For HgI (I4/mmm), runs with MACE-MPA-0+D3(BJ) in MACE search for the pressure that brings the density to 8.2 g/cm³, within 0.1 g/cm³. Runs are possible only at 0, 0.5, 1 and 2 GPa.

The search begins at 0 GPa, with a result of 7.5 g/cm³. So far the result is too low. Because pressure raises the density, the search turns to 0.5 GPa. The run there gives 7.7 g/cm³. Following a straight line through the last two runs leads to about 1.75 GPa. At 2 GPa, nearest to that, the result is 8.2 g/cm³. This falls within the tolerance, so the search for 8.2 g/cm³ ends with three runs.